The question now is at which strain along [0001] under uniaxial stress the density of NaScO2 (R-3m) reaches 3.614 g/cm³, to within 0.007 g/cm³. I answer it with PET-MAD-S 1.6+D3(BJ) calculations in UPET. Keep in mind that the only settings I am able to compute are -2.4, -1.2, 0, +1.2 and +2.4 %.

I begin at −2.4 %, which gives 3.712 g/cm³. The value so far is too high. Since stretching a crystal usually lowers its density, I move to 0 %, which gives 3.646 g/cm³. Drawing a straight line through the last two results, I expect the target near +1.2 %. I take the closest available setting, +1.2 %, and get 3.611 g/cm³. That meets the target 3.614 g/cm³ within the tolerance, and I stop.